At what shear strain between [001] and [110] does the band gap of Zn2CdTe3 (I-4m2) reach 1.88 eV, within 0.01 eV? Calculations with HSEsol in the unnamed code answer this. The structures were relaxed beforehand with PBEsol. The choice of setting is limited to 0, +1.5, +3 and +4.5 %.

A first calculation at 0 % gives 1.91 eV.

The value from the first run is too high. That run used an extreme setting, so every remaining setting lies on one side. We try +1.5 % next and get 1.87 eV. Close enough to the target of 1.88 eV. The search ends after two runs.